Which of 8 crystals of three elements reaches a density of 5.060 g/cm³, within 0.200 g/cm³, is settled by calculation. With PBEsol in GPAW, the candidates are treated one at a time. Before any calculation, we have the mean atomic mass of each candidate, as listed below.

| candidate | structure | mean atomic mass (u) |
|---|---|---|
| NbVO4 | Pmn2_1 | 34.6 |
| Ta2AsP | Amm2 | 116.9 |
| CaLiSn | P-6m2 | 55.2 |
| YSc3O6 | R3 | 32.0 |
| Sc5Al3N8 | P3m1 | 26.1 |
| TiSiO4 | I-4 | 23.3 |
| MnFeNi6 | Fm-3m | 57.9 |
| W3MoS12 | P4mm | 64.5 |

Among crystals of three elements, a higher mean atomic mass has mostly gone together with a higher density in earlier results, and the search makes use of this.

1. The search starts with Ta2AsP. Its density is 11.969 g/cm³.
2. Since the value is too high, the next candidate is NbVO4, with a lower mean atomic mass of 34.6 u. Its result is 5.287 g/cm³.
3. A straight line through the last two points meets the target at a mean atomic mass of about 31.8 u. The nearest candidate left, YSc3O6 with 32.0 u, gives 4.261 g/cm³.

The search therefore finishes without finding the crystal it was meant to find. From the values obtained and the rule behind the choice of candidates, one expects that crystal to have a mean atomic mass in the range from 32.0 u to 34.6 u. The candidates still untried all lie outside this range. The closest value seen so far is 5.287 g/cm³, obtained for NbVO4.